### Finding the pressure that gives H8C13 (P-1) a chosen volume per atom

The task is to find the pressure at which the volume per atom of H8C13 (P-1) reaches 8.10 Å³, within 0.05 Å³. We answer this with r2SCAN+D3(BJ) calculations in the unnamed code. The workflow can run calculations only at 0, 0.5, 1, 1.5 and 2 GPa.

Our first setting is 0 GPa. The result is 8.90 Å³. So far the result is too high, and pressure lowers the volume per atom. The search therefore moves to 0.5 GPa, on the side that corrects this, and obtains 8.48 Å³. From a straight line through the last two points, the target should lie near 0.95 GPa. The nearest setting we can use is 1 GPa, and it gives 8.28 Å³. Drawing a straight line through the last two results, we expect the target near 1.45 GPa. We run the closest available setting, 1.5 GPa, and get 8.11 Å³. The result is within the tolerance, which ends the search.

The runs from this workflow are gathered in the table below, in the order of execution.

```
pressure (GPa)	volume per atom (Å³)
0	8.90
0.5	8.48
1	8.28
1.5	8.11
```